At which biaxial strain in the (001) plane does the minimum direct gap of AlGa7Sb8 (Pmm2) come to 0.887 eV, within 0.005 eV? This question is addressed by HSE06@PBE calculations performed with GPAW. Structural relaxation was carried out beforehand at the PBEsol level. The search is restricted to the discrete settings -2.4, -1.6, -0.8 and 0 %.

An initial run at 0 % yields 0.790 eV. With the extreme setting yielding an insufficient value in the first run, the remaining candidates all lie on a single side. The subsequent calculation at −1.6 % returns 0.903 eV. The runs at −1.6 % and 0 % lie on either side of the target, so −0.8 % is tried next and yields 0.877 eV. Although the results for the adjacent settings −1.6 % and −0.8 % enclose the target of 0.887 eV, neither is sufficiently close. The search therefore ends without a match, the best result being 0.877 eV for −0.8 %. Interpolating linearly gives an estimate of roughly −1.11 %.